# Search over share of As replaced by Sb for a target formation energy of Al5GaAs6 (Pmm2)

The task is to find the share of As replaced by Sb at which the formation energy of Al5GaAs6 (Pmm2) reaches -0.361 eV/atom, within 0.020 eV/atom. This is determined by calculations with PET-MAD-S 1.6 in UPET. Runs are limited to 0, 33.3, 66.7, 83.3 and 100 %.

The search starts at 0 %, with a result of -0.587 eV/atom.

Because the first run was made at an end setting and gave a value below the target, the search can continue on one side only. The next run uses 33.3 % and gives -0.458 eV/atom.

A straight line through the last two points meets the target at about 58 %, so the next run is at 66.7 %, the nearest available setting. It gives -0.349 eV/atom.

The deviation from the target is within the tolerance, which ends the search.

The following table lists all runs in chronological order.

```
share replaced (%)  formation energy (eV/atom)
0                                       -0.587
33.3                                    -0.458
66.7                                    -0.349
```